Suppose we want the density of Hg2SeS (P-4m2) to be 8.27 g/cm³, give or take 0.02 g/cm³. What biaxial strain in the (100) plane is needed? Calculations with LDA, using VASP, will tell us. You cannot pick any setting you like, though. A run can be carried out at -3.6, -2.4, -1.2 and 0 % only.

Our first calculation is at −2.4 %. The result is 8.21 g/cm³.

So far the value is too low. Since stretching a crystal usually lowers its density, the next setting to try is −3.6 %, which gives 8.31 g/cm³.

So no available setting is close enough. The target of 8.27 g/cm³ lies between the results of the neighbouring settings −3.6 % and −2.4 %, both outside the tolerance. We report −3.6 % as the closest, with 8.31 g/cm³, and note that a straight line between the two results reaches the target at about −3.1 %.